How to search films with (0001) faces for a target ionisation energy

Among 15 films with (0001) faces, we look for one whose ionisation energy comes to 6.522 eV, allowing 0.100 eV either way. We calculate the ionisation energy with HSE06@PBE in GPAW 26.7.0, one crystal at a time. Before these calculations, the crystal structures had been relaxed with PBE. Before we begin, it helps to look at the band gap of each candidate. The values come from earlier calculations and are shown below.

| candidate | crystal structure | film | band gap (eV) |
|---|---|---|---|
| Si15P2N18(0001) | – | 7 Å, P at the surface | 2.8 |
| Mg3Zn2O5(0001) | – | 11 Å, Zn at the surface | 3.6 |
| Ge15P2N18(0001) | – | 8 Å, P at the surface | 2.1 |
| Y2O3(0001) | R-3c | 5.1 Å | 3.5 |
| Si15Sb2N18(0001) | – | 7 Å, Sb at the surface | 2.2 |
| ZnSnO3(0001) | R-3 | 9.5 Å | 3.6 |
| La2O3(0001) | P-3m1 | 6.2 Å | 5.4 |
| SrCd2P2(0001) | P-3m1 | 7.3 Å | 1.4 |
| Ge15As2N18(0001) | – | 8 Å, As at the surface | 2.0 |
| Rh2S3(0001) | – | 8 Å, Rh at the surface | 0.6 |
| Si3N4(0001) | P6_3/m | 5.9 Å | 3.6 |
| Si2SeO3(0001) | – | 7 Å, Se at the surface | 3.4 |
| AlGaO3(0001) | R-3 | 8.9 Å | 5.2 |
| MgGeO3(0001) | R-3 | 18.6 Å | 5.3 |
| Ga2O3(0001) | – | 9 Å, Ga at the surface | 4.3 |

Earlier calculations on films with (0001) faces show a trend that guides our choice: crystals of this kind with a larger band gap mostly have a higher ionisation energy.

Our first choice is Ga2O3(0001), and the calculation gives 8.172 eV. The result is above the target. Moving to a smaller band gap leads to Ge15P2N18(0001), whose band gap is 2.1 eV. The calculation gives 6.587 eV. We can stop here: this crystal meets the target of 6.522 eV.